**Ni2Ir2SiGe3 (Pm): adjusting pressure to reach a given change in volume per atom**

The task in this entry is to find the pressure at which the change in volume per atom of Ni2Ir2SiGe3 (Pm) comes to -3.213 %, with a tolerance of 0.400 %. I use PET-OMat-S in UPET 0.3.1. The available settings are limited to 4, 8, 12 and 16 GPa. No other settings can be run.

The run at 4 GPa comes first and gives -2.395 %.

The first run used a setting at one end of the available range, and its result was too high. Only the settings on one side of it are left, so I run 8 GPa next. It gives -4.481 %.

No available setting meets the target. The neighbouring settings 4 GPa and 8 GPa give results on either side of -3.213 %, and neither is close enough. I report 4 GPa as the closest, with -2.395 %, and estimate by linear interpolation that the target would be reached at about 5.6 GPa.